Locating a crystal with a chosen maximum gap near the Fermi level among zinc-doped crystals

We look for a crystal among 14 zinc-doped crystals whose maximum gap near the Fermi level is 4.669 eV, to within 0.100 eV. Each candidate is calculated separately with PBEsol, using VASP.

Earlier calculations already give the distance to the site's neighbours for every candidate. These values are collected in the following table.

```
candidate  crystal structure                                                               defect  mean distance to neighbours (Å)
ScGaO3                   R3c                                           Zn-doped, cell of 40 atoms                            2.097
AlInAs2                  R3m                                           Zn-doped, cell of 32 atoms                            2.472
ScGa2InO6              P-3m1                                           Zn-doped, cell of 30 atoms                            1.981
Al3B5N8                   Cm                                           Zn-doped, cell of 32 atoms                            1.896
GaAlN2                Pmn2_1                                           Zn-doped, cell of 32 atoms                            2.005
Al5InSb6                C222                                           Zn-doped, cell of 24 atoms                            2.623
CuP2                  P2_1/c                                           Zn-doped, cell of 24 atoms                            2.422
AlCuO2              P6_3/mmc                                           Zn-doped, cell of 32 atoms                            1.965
Au3AsS3                  R3c                                           Zn-doped, cell of 28 atoms                            2.315
AlGaInP3                P3m1                                           Zn-doped, cell of 24 atoms                            2.364
BN                  wurtzite                                           Zn-doped, cell of 36 atoms                            1.835
AlB2Sb3                 Imm2                                           Zn-doped, cell of 30 atoms                            2.534
GaP                    I-4m2  Zn-doped, +2.4% biaxial strain in the (001) plane, cell of 32 atoms                            2.358
LiInO2              I4_1/amd                                           Zn-doped, cell of 32 atoms                            2.133
```

The choice is guided by earlier results for zinc-doped crystals. In those, crystals with a larger distance to the site's neighbours mostly show a smaller maximum gap near the Fermi level.

The first candidate is Zn-doped AlCuO2. Its maximum gap near the Fermi level comes out as 1.181 eV. The value falls short of the target. A candidate with a smaller distance to the site's neighbours is Zn-doped BN (1.835 Å), and its result is 4.695 eV. This value matches the target of 4.669 eV, so the crystal is the one sought, and we stop here.